# NbBr2Cl2 (Cm): adjusting the pressure to obtain a set lattice parameter b

The question was at which pressure NbBr2Cl2 (Cm) would have a lattice parameter b of 6.9697 Å, to within 0.0100 Å. Calculations with PBE+D3(BJ) in GPAW were used to answer it. For this question, the available settings were 0, 1.5, 3 and 6 GPa, and each run used one of these values.

The search began at 6 GPa, with a result of 6.7460 Å.

At this point the value was too low. From physics, pressure usually shortens the lattice parameters. Following this, 1.5 GPa was run next and gave 6.8985 Å.

From a straight line through the two most recent runs, the target lay at about -0.6 GPa. The next run was made at 0 GPa, the nearest available setting, and gave 6.9643 Å.

The result was within the tolerance, and the search ended here after three runs.